The density of TiVP2 (Imm2) should come to 4.53 g/cm³, give or take 0.01 g/cm³. We vary the biaxial strain in the (010) plane and compute the density with PBE in GPAW 26.7.0. We can only run the calculations at 0, +0.8, +1.6 and +2.4 %.

A first calculation at 0 % returns 4.61 g/cm³. Because stretching a crystal usually lowers its density, a result that is too high calls for a move toward +1.6 %. That run gives 4.53 g/cm³. This lies within the tolerance of the target. The search took two runs.